This section describes how I searched for the share of Ge replaced by Si at which the film height of Ge2AsP (single layer) equals 5.034 Å within 0.010 Å, with calculations at the PBE level in GPAW. Only 0, 33.3, 66.7, 83.3 and 100 % can be used as settings.

Starting at 83.3 %, I obtain 4.854 Å. The first result lies below the target. To find out which way to go, I made a second run at 33.3 % and obtained 4.972 Å.

A linear estimate from the last two points gives about 7 %, so I chose the nearest available setting, 0 %. This yields 5.039 Å. This is within the tolerance of the target, so I stopped the search here.